For NbB2 (P6/mmm), which share of Nb replaced by V brings the shear modulus to 235 GPa, within 2 GPa? We calculate it with PET-OMAD-S, using UPET 0.3.1. Only 0, 33.3, 66.7 and 100 % are possible settings for a run here.

The first run, at 66.7 %, gives 202 GPa. This is below the target, and one run is not enough to know which way to move. At 0 % the result is 184 GPa. Wrong direction. We switch to 100 % on the other side and get 234 GPa. The result matches 235 GPa within the tolerance, which ends the search after three runs.